The question was at which biaxial strain in the (100) plane TiO2 (I4_1/amd) would have a volume per atom of 11.921 Å³, to within 0.020 Å³. Calculations with PBE in VASP were used to answer it. Because runs were possible at -1.6, -0.8, 0, +0.8 and +1.6 % only, the search was restricted to this set of settings.

The first setting tried was 0 %, and the result was 11.704 Å³. At this point the value was too low. From physics, stretching a crystal usually gives it more volume. Following this, +1.6 % was run next and gave 11.912 Å³. This result was close enough to the target of 11.921 Å³, and the search was stopped after two runs.